Among 10 crystals that contain nitrogen, I looked for a refractive index of 2.55 to within 0.04, calculating one candidate at a time with PBE in VASP 6.6.1. The structures themselves come from an earlier relaxation with PBEsol.

For each candidate, the band gap is known from earlier calculations. Here are the values.

```
candidate        band gap (eV)
GaN (wurtzite)             1.9
SiGe4SnN8 (R3m)            1.6
AlN (wurtzite)             4.2
MgGeN2 (R-3m)              2.5
MgSiN2 (Pna2_1)            4.1
Sc2AlN3 (P-3m1)            0.4
AlBN2 (C2)                 2.6
Sc2InN3 (P-3m1)            1.0
AlBN2 (P3m1)               4.2
Sc2GaN3 (P-3m1)            0.8
```

To pick the next candidate, I leaned on a pattern seen in earlier results for crystals that contain nitrogen: where the band gap is larger, the refractive index is mostly lower. I began with AlN and got 2.12. That is too low, so next comes a crystal with a smaller band gap: AlBN2 (C2), with 2.6 eV. It gives 2.22. The value is too low, so the next candidate has a smaller band gap: SiGe4SnN8, at 1.6 eV, giving 2.57. That meets the target of 2.55, so this crystal is the one.